Using r2SCAN+rVV10 in VASP, I searched for the pressure at which the calculated density of Ni2CuSn (F-43m) equals 9.759 g/cm³ to within 0.020 g/cm³. Calculations can be carried out only at the following settings: 0, 1.5, 3, 4.5 and 6 GPa.

I began at 0 GPa and obtained 9.625 g/cm³. Given that pressure raises the density, and that the value so far was too low, the appropriate next setting was 3 GPa. At this setting I found 9.788 g/cm³. Since the results at 0 GPa and 3 GPa bracket the target, I chose 1.5 GPa, which lies between them. It gave 9.708 g/cm³. For the adjacent settings 1.5 GPa and 3 GPa, the results enclose 9.759 g/cm³ but remain outside the tolerance. I found the closest agreement for 3 GPa, with 9.788 g/cm³. Linear interpolation between 1.5 GPa and 3 GPa suggests that the target corresponds to about 2.5 GPa.

Below, each of the runs described above appears in the order in which I performed it.

```
pressure (GPa),density (g/cm³)
0,9.625
3,9.788
1.5,9.708
```